# Locating a desired value of volume per atom among crystals that contain gallium

Among 9 crystals that contain gallium, a crystal with a volume per atom of 15.152 Å³, within 0.500 Å³, was sought by calculating the volume per atom of one candidate after another with PBEsol in the unnamed code.

The table below gives the known mean atomic mass of every candidate.

```json
[
  {"candidate": "La2Ga4Cu", "structure": "I4/mmm", "mean atomic mass (u)": 89},
  {"candidate": "GaIn", "structure": "zinc blende", "mean atomic mass (u)": 92},
  {"candidate": "GaIn7N8", "structure": "P3m1", "mean atomic mass (u)": 62},
  {"candidate": "Ga2In2As3P", "structure": "Cmm2", "mean atomic mass (u)": 78},
  {"candidate": "Zn2GaInO5", "structure": "P6_3/mmc", "mean atomic mass (u)": 44},
  {"candidate": "GaSe", "structure": "R3m", "mean atomic mass (u)": 74},
  {"candidate": "Ga2O3", "structure": "Cmcm", "mean atomic mass (u)": 37},
  {"candidate": "GaInAs2", "structure": "P-4m2", "mean atomic mass (u)": 84},
  {"candidate": "Ga8Sb5P3", "structure": "R3m", "mean atomic mass (u)": 79}
]
```

Among crystals that contain gallium, a higher mean atomic mass has in earlier results mostly gone with a larger volume per atom, which served as a guide in choosing the next candidate.

1. The search begins with GaInAs2, which gives 25.348 Å³.
2. The result lies above the target, and the search moves to a lower mean atomic mass. For Zn2GaInO5 (44 u) the calculation yields 11.733 Å³.
3. Too low a value calls for a higher mean atomic mass, so GaIn7N8, with 62 u, follows and gives 14.908 Å³.

Its result meets the target of 15.152 Å³ within the tolerance, which identifies it as the crystal sought.